### Target band gap search across crystals that contain cadmium

We go through 11 crystals that contain cadmium one at a time, computing the band gap with mBJ in VASP, until one lands within 0.050 eV of 2.787 eV. The structures come from an earlier relaxation with r2SCAN, a different method from the one used here. We already have the mean atomic mass of each candidate, listed here:

| candidate | structure | mean atomic mass (u) |
|---|---|---|
| BeCdSeS | Pmm2 | 58.11 |
| Cr4CdCoO8 | F-43m | 36.24 |
| MgZnCd2O4 | P1 | 47.31 |
| CdO | R3m | 64.20 |
| MgZnCd2S4 | P3m1 | 55.34 |
| MgZn2CdO4 | C2 | 41.43 |
| K4CdP2 | R-3m | 47.25 |
| Zn4CdS5 | P3m1 | 53.42 |
| Cd2HgTe2Se | P3m1 | 126.60 |
| Cd6SeS5 | P3m1 | 76.14 |
| RbCdP | P4/nmm | 76.28 |

Within crystals that contain cadmium, earlier results show that a higher mean atomic mass mostly means a smaller band gap. The search relies on this rule for these crystals only.

We start with Cd6SeS5 and get 2.159 eV. The result lies below the target. Next is Zn4CdS5, whose mean atomic mass is lower (53.42 u), and it yields 2.811 eV. That matches 2.787 eV, and the search ends with this crystal after two runs.